**Biaxial strain in the (0001) plane needed for a chosen band gap in Cs2Al2SO3 (R-3m)**

For Cs2Al2SO3 (R-3m), I need the biaxial strain in the (0001) plane that brings the band gap to 3.327 eV, within 0.020 eV. The runs use LDA in SIESTA 5.4.2. All structures had been relaxed with PBE first. Runs are possible at -0.75, 0, +0.75 and +1.5 % only.

I start at +0.75 %. It gives 3.107 eV.

Too low. One run does not show which way to go, so I try −0.75 %. It gives 3.327 eV. This is close enough to 3.327 eV. The search ends after two runs.